Search over pressure for a target change in volume per atom of TaNbO5 (I4mm)

This search looked for the pressure that brought the change in volume per atom of TaNbO5 (I4mm) to -3.3 %, within 0.3 %, using PET-OMAD-S calculations in UPET 0.3.1. Only 2, 4, 6 and 8 GPa were available as settings for the runs.

A first run was made at 4 GPa, giving -2.7 %. The value exceeded the target, and one run alone gave no direction. A run at 8 GPa followed and gave -5.2 %. Since the results at 4 GPa and 8 GPa were on either side of the target, 6 GPa was tried next and gave -4.0 %. Since 4 GPa and 6 GPa are neighbouring settings and their results enclosed -3.3 %, no further runs were possible. Neither was within the tolerance. The closest value, -2.7 %, came from 4 GPa, and a straight line between the two results reached the target at about 4.9 GPa.